Which biaxial strain in the (001) plane gives LiInO2 (I4_1/amd) a strain normal to the plane of -2.6 %, within 0.3 %? Calculations with PBEsol in VASP will tell us. Before guessing, remember that the setting can only be -2.4, -1.2, +1.2 and +2.4 %, because those are the runs we are able to do.

Our first run is at -1.2 %, and it returns 2.1 %. Here is the reasoning. The value is too high, and a crystal that is stretched in a plane usually gets thinner across it. Following that, we pick +2.4 % and get -3.3 %. Now we've bracketed it somewhere between -1.2 % and +2.4 %. The next run is at +1.2 %, between the two, and gives -1.8 %. No available setting works. The target of -2.6 % lies between the results for +1.2 % and +2.4 %, two neighbouring settings, yet both miss the tolerance. Of the two, +2.4 % is closest with -3.3 %. Drawing a line between them, we would hit the target near +1.8 %.